Search over 9 crystals that contain gallium for a band gap of 2.367 eV, to within 0.100 eV. Calculations: HSE06 in VASP, one crystal at a time. The crystal structures used here come from relaxations done with PBEsol.

The table gives the mean atomic mass of every candidate, already known before the search.

| candidate | structure | mean atomic mass (u) |
|---|---|---|
| AlGaSbP | Cm | 62 |
| Al2GaSb2N | P3m1 | 64 |
| Al2GaInN4 | P3m1 | 37 |
| GaAlP2 | Pmc2_1 | 40 |
| YScGaAu | P-43m | 100 |
| Al3Ga4InSb8 | P1 | 91 |
| GaFeBi2O6 | R3 | 64 |
| Al2GaSbAs2 | P3m1 | 66 |
| Li2AlGaO4 | Pmn2_1 | 22 |

In earlier results for crystals that contain gallium, a smaller band gap was mostly found together with a higher mean atomic mass. This steers the choice.

The first crystal calculated is Al3Ga4InSb8, giving 0.887 eV. The value is too low, so the next pick has a lower mean atomic mass. Al2GaSbAs2, with 66 u, gives 0.692 eV. Al2GaSbAs2 breaks the rule of thumb, moving away from the target. So the mean atomic mass does not settle the matter by itself. Carrying on. Result below target. Next candidate GaAlP2, whose mean atomic mass of 40 u is lower. It gives 2.177 eV. From a linear estimate the target should lie at a mean atomic mass of about 37 u. The nearest candidate still untried is Al2GaInN4, at 37 u, which gives 2.349 eV. Match found: this is the crystal that was looked for. Search closed.